The task is to find the pressure at which LaAlO3 (R-3c) has a maximum zone-centre phonon frequency without LO shift of 754.8 cm⁻¹, within 1.0 cm⁻¹, using PBEsol calculations in VASP. Runs are possible at 0, 1.5, 3 and 4.5 GPa, and at no other settings.

Starting at 4.5 GPa, the calculation gives 781.8 cm⁻¹. With the first run at a limit of the range and its value too high, the remaining candidates all lie on one side. Trying 3 GPa next gives 773.1 cm⁻¹. A straight line through the last two runs reaches the target at about -0.2 GPa. The nearest available setting is 0 GPa, which gives 755.0 cm⁻¹. With that, the target of 754.8 cm⁻¹ is met within the tolerance after three runs.